**Finding a target formation energy among crystals of space group P6_3mc**

Among 11 crystals of space group P6_3mc, the search looks for one with a formation energy of -0.448 eV/atom (within 0.060 eV/atom). Each candidate is calculated separately with PBE+U in VASP.

Listed below is the volume per atom for each candidate, known from calculations carried out earlier.

```
candidate,volume per atom (Å³)
La4Eu3Pd3,32.4
Li2Ni3MoO8,10.2
K2MnF6,15.6
K6MnO4,19.9
FeHg3OF6,15.2
Na6MnO4,14.2
Rb6FeO4,26.0
CsCrTe2O6,19.1
Ba3Fe2TeO9,14.1
Rb6MnO4,23.1
Na3Tl3CoO4,17.6
```

For crystals of space group P6_3mc, the volume per atom and the formation energy have mostly risen together in earlier results. Those with a larger volume per atom tend to have a higher formation energy, and this guides the choice.

The first candidate is Rb6MnO4, and its formation energy comes out as -1.346 eV/atom. Too low, so the next choice is La4Eu3Pd3, whose volume per atom is larger (32.4 Å³). The result is -0.461 eV/atom. This crystal fits the search, and no further candidates are needed.